# Zn5Se3S2 (I-4m2): finding the biaxial strain in the (100) plane that gives the wanted density

The task: find the biaxial strain in the (100) plane at which Zn5Se3S2 (I-4m2) has a density of 4.639 g/cm³, within 0.005 g/cm³. We use PBE in VASP 6.6.1 for each run. The calculations can be done at 0, +0.5, +1 and +1.5 %. No other settings are available.

The first run, at 0 %, gives 4.699 g/cm³. With the value too high, we look to what we know: stretching a crystal usually lowers its density. This points to +1 %, which gives 4.637 g/cm³. This is close enough to the target of 4.639 g/cm³, and we stop after two runs. An interpolation between the runs puts exactly 4.639 g/cm³ at roughly +0.968 %.